## Finding the biaxial strain in the (001) plane that gives BeNi (CsCl type) a chosen strain normal to the plane

This search looks for the biaxial strain in the (001) plane that gives BeNi (CsCl type) a strain normal to the plane of 1.3 %. The tolerance is 0.2 %. Each run uses PBEsol in GPAW. Only -1.6, -0.8, +0.8 and +1.6 % can be used. Other settings are not available for runs.

The opening run uses +1.6 %. It yields −1.8 %.

The value so far is too low. It is known that a crystal that is stretched in a plane usually gets thinner across it. The next setting is therefore −0.8 %. It gives 1.3 %.

That is close enough to 1.3 %. No further runs are needed.